BiSbSe3 (R3m): vary pressure until the volume per atom is 26.7 Å³ (tolerance 0.1 Å³). Calculated with vdW-DF-cx using SIESTA. Runs are available only at 0, 2, 4 and 8 GPa.

Run 1, at 8 GPa: 24.0 Å³. The result is too low, and pressure lowers the volume per atom. That points to 4 GPa, which was run next and gives 25.1 Å³. A line through the last two results gives about −1.8 GPa. Nearest setting is 0 GPa, result 26.7 Å³. This is within the tolerance around the target of 26.7 Å³, so the search ends here after three runs.

The runs so far are listed below in chronological order.

```
pressure (GPa),volume per atom (Å³)
8,24.0
4,25.1
0,26.7
```